**Pressure as a means of setting the Fermi velocity of HgPbTeSe (P4/mmm)**

At what pressure does the Fermi velocity of HgPbTeSe (P4/mmm) reach 7.8 ×10⁵ m/s, within 0.1 ×10⁵ m/s? We answer this with PBE calculations in GPAW. All structures used here were relaxed beforehand with PBEsol. Runs are limited to 0, 2, 4 and 6 GPa, and no intermediate settings are available.

Starting at 0 GPa, we obtain 6.6 ×10⁵ m/s. At the extreme setting used first, the value was too low. Settings on one side are therefore the only ones left, and 2 GPa was tried next. It gave 7.1 ×10⁵ m/s. From the last two runs, a linear estimate puts the target at roughly 4.8 GPa. The run at 4 GPa, the nearest available setting, gives 7.5 ×10⁵ m/s. A linear estimate from the last two results places the target near 5.5 GPa. We therefore run at 6 GPa, the closest available setting, and obtain 7.8 ×10⁵ m/s. This agrees with the target of 7.8 ×10⁵ m/s within the tolerance, and the search ends after four runs.